A maximum gap near the Fermi level of 0.422 eV, within 0.080 eV, was sought among 12 rhenium-doped crystals by calculating one candidate at a time with r2SCAN+rVV10 in the unnamed plane-wave code.

Earlier calculations have provided the change in volume per atom for each candidate. These values are given below.

```
candidate,crystal structure,defect,change in volume (%)
LaNbO4,I4_1/a,"Re-doped, cell of 48 atoms",0.0
GaN,wurtzite,"Re-doped, cell of 36 atoms",1.2
WMoSeS3,P3m1,"Re-doped, cell of 24 atoms",0.0
InGaZnO4,R3m,"Re-doped, cell of 28 atoms",2.7
SiC,P6_3mc,"Re-doped, cell of 32 atoms",2.2
InSe,P-6m2,"Re-doped, cell of 32 atoms",-3.6
HfSe2,CdI2 type,"Re-doped, cell of 54 atoms",-0.7
HfS2,CdI2 type,"Re-doped, cell of 27 atoms",-1.6
SnS2,CdI2 type,"Re-doped, cell of 27 atoms",-1.2
InP,wurtzite,"Re-doped, cell of 36 atoms",-1.4
WMo3Se3S5,Cm,"Re-doped, cell of 24 atoms",-0.3
ZnTe,zinc blende,"Re-doped, cell of 32 atoms",-0.2
```

Among rhenium-doped crystals, a larger change in volume per atom has been found in earlier results to go mostly with a larger maximum gap near the Fermi level, and the choice of candidates was guided accordingly.

First, Re-doped WMo3Se3S5 was calculated, yielding a maximum gap near the Fermi level of 0.577 eV. The target having been exceeded, Re-doped HfSe2 was chosen for its smaller change in volume per atom of −0.7 %. Its calculation gave 0.618 eV. The calculation for Re-doped HfSe2 contradicted the rule of thumb by moving away from the target. Other factors besides the change in volume per atom are therefore involved, and the search was continued. A crystal with a smaller change in volume per atom was needed after this high value, and Re-doped InP, at −1.4 %, was calculated, giving 0.446 eV. With this, the sought crystal was found after three runs in total.